We want the volume per atom of HfB2 (P6/mmm) to come to 8.372 Å³, give or take 0.100 Å³, by changing the share of Hf replaced by V. Each run is a calculation with PET-OMAD-S in UPET 0.3.1. Only the following settings are available for runs: 0, 33.3, 66.7 and 100 %.

Starting at 0 %, we find 9.757 Å³. The result at the extreme setting exceeds the target, which leaves settings on a single side. Of these, 33.3 % is the next to run, and it returns 9.111 Å³. Drawing a straight line through the last two results, we expect the target near 71 %. We run at 66.7 %, the closest setting available, and obtain 8.423 Å³. This result is close enough to the target of 8.372 Å³, and we stop here after three runs.

It helps to see all the runs together. The table gives them in the order in which they were done.

```
share replaced (%)  volume per atom (Å³)
0                                  9.757
33.3                               9.111
66.7                               8.423
```